Adjusting biaxial strain in the (001) plane to obtain a given mean nearest-neighbour distance for ZnSe (zinc blende)

Using VASP with PBEsol, I determine at which biaxial strain in the (001) plane the mean nearest-neighbour distance of ZnSe (zinc blende) is 2.4232 Å, to within 0.0020 Å. The protocol allows runs at -3, -1.5, 0, +1.5 and +3 % and at no other settings.

At 0 %, the first calculation yields 2.4413 Å. The result so far is too high. Since stretching a crystal usually moves its atoms apart, I move to -1.5 %, which gives 2.4318 Å. Drawing a straight line through the last two runs puts the target at roughly -2.9 %. I take -3 %, the nearest available, and get 2.4225 Å. This is within the tolerance, so I stop here.

The following table records each of the runs above, in the order in which they were made.

| strain (%) | mean nearest-neighbour distance (Å) |
|---|---|
| 0 | 2.4413 |
| -1.5 | 2.4318 |
| -3 | 2.4225 |